Which of these 12 crystals with the zinc-blende structure reaches a band gap of 0.364 eV, within 0.060 eV? We find out by running LDA (VWN) in FLEUR on one candidate after another. For the structures, we relied on a prior relaxation with PBEsol. The mean atomic mass is already known for every candidate, as listed below.

```
candidate  mean atomic mass (u)
AlAs                       51.0
GaSb                       95.7
GePb                      139.9
HgSe                      139.8
MgSe                       51.6
InP                        72.9
AlSb                       74.4
NiGe                       65.7
AlP                        29.0
ZnSe                       72.2
TiC                        29.9
SiC                        20.0
```

The choice is guided by earlier results for crystals with the zinc-blende structure, in which those with a higher mean atomic mass mostly have a smaller band gap. First up is AlP, with a band gap of 1.461 eV. Since the result is above the target, we pick InP, with a higher mean atomic mass of 72.9 u. Result: 0.424 eV. That matches 0.364 eV within the tolerance, so this crystal is our answer.